The aim here is to find the pressure at which NaH (rock salt) has a lattice parameter a of 4.35 Å, give or take 0.02 Å, using calculations with PBEsol in VASP. The calculations can only be run at a fixed set of settings, however: 0, 3, 6 and 12 GPa.

We begin at 0 GPa, which yields 4.79 Å. At this point the value is too high. It is well established that pressure usually shortens the lattice parameters, so 6 GPa is the sensible next step. It gives 4.52 Å. On a straight line through the last two points, the target falls at about 9.8 GPa. The closest setting we can use is 12 GPa, and it yields 4.35 Å. That is within the tolerance, so the search stops here.